Among 12 crystals of space group Pm-3m, I searched for one with an elastic constant C12 of 128.22 GPa, to within 6.00 GPa, calculating candidates one by one with r2SCAN in VASP 6.6.1. I list the volume per atom of each candidate here, as known from earlier calculations.

<table>
<tr><th>candidate</th><th>volume per atom (Å³)</th></tr>
<tr><td>TaMo3C4</td><td>10.57</td></tr>
<tr><td>Ca3GeN</td><td>22.15</td></tr>
<tr><td>Y3GaP4</td><td>22.11</td></tr>
<tr><td>Sr3BiN</td><td>28.61</td></tr>
<tr><td>SrB6</td><td>10.52</td></tr>
<tr><td>HfAg3C</td><td>16.23</td></tr>
<tr><td>Co4N</td><td>10.20</td></tr>
<tr><td>Sc3AlSi</td><td>24.57</td></tr>
<tr><td>AlIn3N4</td><td>11.76</td></tr>
<tr><td>K3TeF</td><td>29.04</td></tr>
<tr><td>Ti3TlN</td><td>14.76</td></tr>
<tr><td>ZrV3C4</td><td>10.03</td></tr>
</table>

For crystals of space group Pm-3m, earlier results suggest that the elastic constant C12 is mostly lower when the volume per atom is larger. I pick the next candidate with this in mind. The first candidate is SrB6, and its elastic constant C12 comes out as 13.07 GPa. To bring the value up I go to a smaller volume per atom: ZrV3C4 at 10.03 Å³ gives 133.84 GPa. The result is close enough to 128.22 GPa, which makes this the crystal I was after.